This search looked for a crystal among 8 crystals of space group R3m that contain arsenic with a minimum optical phonon frequency of 36.3 cm⁻¹, within 0.4 cm⁻¹. The minimum optical phonon frequency was computed one candidate at a time, with PET-OMat-S in UPET 0.3.1. For each candidate, the bulk modulus was known from earlier calculations. The values were as follows.

| candidate | bulk modulus (GPa) |
|---|---|
| Ga5SbAs3P | 57 |
| Ga5As4P | 63 |
| In4As3P | 50 |
| In5As4P | 50 |
| Al5As4P | 70 |
| Al3Ga2Sb3As2 | 52 |
| AlGa4As5 | 61 |
| Al3In4As4P3 | 60 |

Earlier results for crystals of space group R3m that contain arsenic showed that those with a higher bulk modulus mostly had a higher minimum optical phonon frequency, and this was used to guide the choice of candidates.

The search began with Ga5SbAs3P. Its minimum optical phonon frequency came out as 38.9 cm⁻¹. The value was too high. The next candidate therefore had a lower bulk modulus: Al3Ga2Sb3As2, with 52 GPa, which gave 36.6 cm⁻¹. This identified the crystal that had been sought, so no more candidates were checked.